# How the strain along [100] under uniaxial stress sets the volume per atom of MnAlGe (P4/nmm)

In this example, the question is at which strain along [100] under uniaxial stress the volume per atom of MnAlGe (P4/nmm) reaches 14.424 Å³, within 0.004 Å³. To answer it, we run calculations with PBEsol in the unnamed code. In this tutorial, the only settings we can run are -1, -0.5, 0, +0.5 and +1 %.

Our first try is at 0 %, and it gives 14.380 Å³.

So far the value is too low. Since stretching a crystal usually gives it more volume, the next setting should lie on the side this points to, so we try +1 %. It gives 14.422 Å³. Since this lies within the tolerance, no further runs are needed.